We ask at which thickness of a film with (001) faces the density of states near the Fermi level of Rh (fcc) reaches 1.507 states/eV per atom, within 0.007 states/eV per atom, and answer with LDA calculations in FLEUR MaX-R8.1. The calculations start from crystal structures that PBE has already relaxed. We treat the settings as a discrete list: 5.7, 11.5, 17.2 and 23 Å. A run at any value outside this list is not possible.

We begin at 5.7 Å, which gives 1.587 states/eV per atom. Our first choice is the setting at one end of the range, and the result is too high. Only one side is left to search. We continue with 11.5 Å, which gives 1.510 states/eV per atom. This hits the target. The answer is 11.5 Å, with 1.510 states/eV per atom.